A search over the isotropic strain for a target minimum direct gap of TiO2 (anatase)

Using the unnamed code at the PBEsol level, I search for the isotropic strain that brings the minimum direct gap of TiO2 (anatase) to 2.68 eV, with a tolerance of 0.01 eV. For this question I was limited to -5.69, -4.64, 0 and +0.2 %.

I begin at −5.69 %, where I find 2.71 eV.

I began at an extreme of the setting range and obtained a value above the target. That left settings on one side only, and I continued with −4.64 %, which yielded 2.68 eV. This matches the target of 2.68 eV within the tolerance, so I stopped the search after two runs.